### Finding the share of P replaced by N that sets the volume per atom of GaP (R-3m)

At which share of P replaced by N does the volume per atom of GaP (R-3m) reach 15.65 Å³, within 0.40 Å³? Calculations with r2SCAN in VASP answer this. The choice of setting is limited to 0, 25, 50, 75 and 100 %.

We begin at 75 % and get 13.81 Å³.

This is too low. One run does not show which way to go. So a second run is made at 100 %. It gives 11.99 Å³.

A linear estimate from the last two runs gives about 50 %. The closest setting we can use is 50 %. The result is 15.64 Å³.

This is within the tolerance of the target value. We stop here after three runs.

The table below lists all runs in the order in which they were made.

```
share replaced (%)  volume per atom (Å³)
75                                 13.81
100                                11.99
50                                 15.64
```